Setting the formation energy of SiO2 (P6_3/mmc) through the share of Si replaced by Sn

The share of Si replaced by Sn is sought at which the formation energy of SiO2 (P6_3/mmc) reaches -2.5395 eV/atom, within 0.0800 eV/atom. This is answered by calculations with HSE06 in VASP. The runs are limited to 0, 25, 50, 75 and 100 %.

A first run at 50 % gives -2.1204 eV/atom.

The value is too high. Which way to go cannot be told from one run. A second run at 25 % gives -2.4944 eV/atom. The target of -2.5395 eV/atom is therefore reached within the tolerance. The search stops here.